Question: which of 16 films with (11-20) faces that contain sulfur has an ionisation energy of 5.52 eV, within 0.09 eV? The ionisation energy is calculated with PBEsol in VASP 6.6.1, one candidate at a time.

From earlier calculations, the mean nearest-neighbour distance is known for every candidate. It is listed below.

```
candidate           crystal structure    film  mean nearest-neighbour distance (Å)
Mg5TeS4(11-20)                   R-3m   5.7 Å                               2.5609
Mg3ZnS4(11-20)                   R-3m   9.1 Å                               2.4220
Cd5SeS4(11-20)                    R3m   6.2 Å                               2.4870
Cd2HgTeS2(11-20)                 P3m1   6.4 Å                               2.5353
Zn3Cd2Se2S3(11-20)                R3m   6.0 Å                               2.3389
CsLuS2(11-20)                P6_3/mmc   9.9 Å                               2.7730
CdHgSeS(11-20)                    R3m   4.2 Å                               2.4893
MgCdSeS(11-20)                    R3m   4.2 Å                               2.4299
MgPbSeS(11-20)                  P-6m2   9.9 Å                               2.6671
ZnCd3Se2S2(11-20)                 R3m   8.2 Å                               2.4505
NaYbS2(11-20)                    R-3m   5.8 Å                               2.6315
ZrHgS3(11-20)                    R-3c  13.2 Å                               2.4166
Pb2TeS(11-20)                    R-3m   4.4 Å                               2.7781
NaGdSeS(11-20)                    R3m   8.1 Å                               2.6981
BaAg2S2(11-20)                  P-3m1   6.5 Å                               2.6065
Zn4TeS3(11-20)                   P3m1   3.9 Å                               2.2793
```

In films with (11-20) faces that contain sulfur, the ionisation energy is mostly lower where the mean nearest-neighbour distance is larger. Earlier results show this, and we use it to choose. The search begins with MgPbSeS(11-20), whose ionisation energy is 5.07 eV. Too low. Next comes a crystal with a smaller mean nearest-neighbour distance, Mg5TeS4(11-20) (2.5609 Å). Result: 4.33 eV. The result for Mg5TeS4(11-20) moved away from the target. This goes against the rule of thumb. So the mean nearest-neighbour distance is not all that counts. The search goes on. Since the result is too low, the next candidate has a smaller mean nearest-neighbour distance. This is Zn3Cd2Se2S3(11-20), with 2.3389 Å. Its result: 5.97 eV. Draw a straight line through the last two results. The target falls at a mean nearest-neighbour distance of roughly 2.3998 Å. Next: ZrHgS3(11-20), with 2.4166 Å. It gives 6.17 eV. For ZrHgS3(11-20) the value went the wrong way. The rule of thumb failed here. The mean nearest-neighbour distance is not the only factor. The search continues. Since the result is too high, the next candidate has a larger mean nearest-neighbour distance. This is Cd2HgTeS2(11-20), with 2.5353 Å. Its result: 5.54 eV. The tolerance is met, so this is the crystal we wanted.